**Finding the biaxial strain in the (001) plane that gives Al2GaInO6 (Cm) a target volume per atom**

At which biaxial strain in the (001) plane does the volume per atom of Al2GaInO6 (Cm) reach 11.24 Å³, within 0.01 Å³? I answer this with PBE calculations in VASP 6.6.1. I can give results for -0.5, 0, +0.5 and +1 % only, since these are the settings at which runs are possible.

At 0 %, the first result is 11.16 Å³. Because stretching a crystal usually gives it more volume and the current value is too low, the next setting to try is +1 %. It gives 11.31 Å³. From a straight line through the last two points, the target should lie at about +0.53 %. The closest setting I can use is +0.5 %, and it gives 11.24 Å³. It meets the target of 11.24 Å³ within the tolerance, so I made no further runs.